This search looked for a crystal among 12 crystals of space group Amm2 that contain sulfur with a band gap of 0.42 eV, within 0.08 eV. The band gap was computed one candidate at a time, with r2SCAN in GPAW 26.7.0. The table below lists the volume per atom of each candidate, taken from earlier calculations.

| candidate | volume per atom (Å³) |
|---|---|
| Mg3ZnTeSe2S | 26.1 |
| ZnCd3TeSe2S | 27.7 |
| AlGaIn6S8 | 25.6 |
| Mg4TeS3 | 25.2 |
| ZnCd3Te3S | 30.7 |
| Mg2Zn2TeS3 | 23.3 |
| ZnHg3TeSe2S | 28.4 |
| Ga2In6Te7S | 31.0 |
| Zn4TeS3 | 21.5 |
| ZnCd3Se3S | 26.2 |
| SnPbSeS | 26.9 |
| Li5PS4Cl2 | 18.7 |

Among crystals of space group Amm2 that contain sulfur, a larger volume per atom had mostly come with a smaller band gap in earlier results, so this trend was followed when picking candidates.

First, Mg3ZnTeSe2S was calculated, giving a band gap of 1.44 eV. Since the result was above the target, I moved to a larger volume per atom and took ZnCd3Te3S (30.7 Å³). This gave 0.44 eV. This was the crystal that was being looked for, so the search ended.